Finding the right biaxial strain in the (001) plane for the mean nearest-neighbour distance of Nb (bcc)

To find the biaxial strain in the (001) plane at which Nb (bcc) has a mean nearest-neighbour distance of 2.830 Å (within 0.001 Å), I did a series of PET-OMAD-S runs with UPET. The calculations can only be run at -1.5, -0.75, 0, +0.75 and +1.5 %.

A first calculation at +1.5 % came out at 2.847 Å.

So far the value had come out too high. As stretching a crystal usually moves its atoms apart, the sensible next step was 0 %, and that run gave 2.835 Å.

Going by a straight line through the two most recent runs, the target should lie near -0.62 %. I used the nearest available setting, -0.75 %, which gave 2.830 Å.

That falls within the tolerance, so no further runs were needed.

In case it's useful, here is the full set of runs, in the order they were done.

```
strain (%)  mean nearest-neighbour distance (Å)
1.5                                       2.847
0                                         2.835
-0.75                                     2.830
```